The task is to find the biaxial strain in its plane at which GaSe (single layer) has a film height of 4.67 Å, give or take 0.01 Å. We use PBEsol in GPAW and try one setting after another. Only 0, +1, +2 and +4 % are available as settings for the runs, and any answer must be chosen from among them.

A first run at 0 % gives us 4.81 Å. Since the first run sat at the edge of the available settings and its value was too high, all remaining candidates lie on one side. Of these, +2 % comes next, and it gives 4.74 Å.

The last two runs define a straight line that crosses the target at around +4.0 %. At +4 %, the closest setting to that, the result is 4.67 Å. The result lies within the tolerance, which means the search is finished. Reaching 4.67 Å took three runs.